## Co2PBr (P-6m2): biaxial strain in the (0001) plane needed for a given volume per atom

For Co2PBr (P-6m2), the question is which biaxial strain in the (0001) plane gives a volume per atom of 14.392 Å³ within 0.010 Å³. Each run is a PBE calculation in VASP 6.6.1. The entries for this crystal cover -1.5, -1, -0.5 and 0 % and no other settings.

The first run, at 0 %, gives 14.482 Å³. The value so far is too high. Since stretching a crystal usually gives it more volume, the next run uses -1 %, which gives 14.297 Å³. A straight line through the last two runs reaches the target at about -0.49 %. The nearest available setting, -0.5 %, gives 14.390 Å³. This value is close enough to 14.392 Å³, so no further runs are needed. Total: three runs.